A search was made for the biaxial strain in the (0001) plane that brought the density of NaNbO3 (R3m) to 4.330 g/cm³, within 0.007 g/cm³, using calculations with r2SCAN in the unnamed plane-wave code. The calculations were restricted to -1.5, -0.75, 0, +0.75 and +1.5 %, and no other settings were available.

The initial setting was 0 %, for which 4.370 g/cm³ was obtained.

The current value was too high, and because stretching a crystal usually lowers its density, the search turned to the side this implied. At +0.75 % the result was 4.333 g/cm³.

As this was within the tolerance, the search stopped at that point.